# Tuning the transverse strain of GaIn7Te4Se4 (Pm) by strain along [100] under uniaxial stress

At which strain along [100] under uniaxial stress does the transverse strain of GaIn7Te4Se4 (Pm) come to 0.3 %, to within 0.1 %? Calculations with MACE-MPA-0+D3(BJ) in MACE are used to find out. Runs are limited to -2, -1, +1 and +2 %.

The first run, at +1 %, gives -0.3 %.

Given that the present value is too low and that a crystal that is stretched in one direction usually shrinks across it, the appropriate next setting is -1 %. It gives 0.3 %.

This meets the target of 0.3 % within the tolerance, and the search stops here.